Matching a wanted ionisation energy among films with (11-20) faces

Our task is to find, among 14 films with (11-20) faces, a crystal whose ionisation energy is 7.24 eV, within 0.10 eV. Each candidate is calculated in turn with PBE, using GPAW 26.7.0. The atomic positions and cell shapes come from an earlier relaxation with PBEsol.

We start from values of band gap that were already calculated for every candidate:

| candidate | crystal structure | film | band gap (eV) |
|---|---|---|---|
| GaIn2N3(11-20) | P3m1 | 5.1 Å | 0.60 |
| AlIn2Sb2As(11-20) | P3m1 | 6.6 Å | 0.19 |
| Ge2TeS(11-20) | R3m | 10.0 Å | 0.57 |
| InAuTe2(11-20) | R3m | 4.5 Å | 1.38 |
| Zn2TeS(11-20) | R3m | 8.1 Å | 1.99 |
| Ge2Sn(11-20) | P3m1 | 6.3 Å, H-capped | 1.08 |
| Cd3Ge5Pb2N10(11-20) | – | 8 Å, Pb at the surface | 0.48 |
| Al2SbAs(11-20) | R3m | 10.5 Å | 0.48 |
| In2BAs3(11-20) | P3m1 | 8.0 Å | 0.67 |
| Al2AsP(11-20) | R3m | 5.9 Å | 0.30 |
| AlGaO3(11-20) | R3c | 7.3 Å | 2.23 |
| BeO(11-20) | wurtzite | 5.4 Å | 6.50 |
| TiO2(11-20) | P6_222 | 9.5 Å | 2.92 |
| Li2BrCl(11-20) | P3m1 | 4.0 Å | 5.54 |

For films with (11-20) faces, earlier results suggest that band gap and ionisation energy mostly rise together. A candidate with a larger band gap is therefore likely to have a higher ionisation energy, and we choose accordingly.

We begin with InAuTe2(11-20), for which the calculation gives 5.10 eV. The result is below the target. We therefore try Li2BrCl(11-20), with a larger band gap of 5.54 eV, and obtain 7.46 eV. The value lies above the target. Moving to a smaller band gap, we calculate TiO2(11-20), whose band gap is 2.92 eV, and get 7.20 eV. This value is within the tolerance, so this crystal is the one we wanted.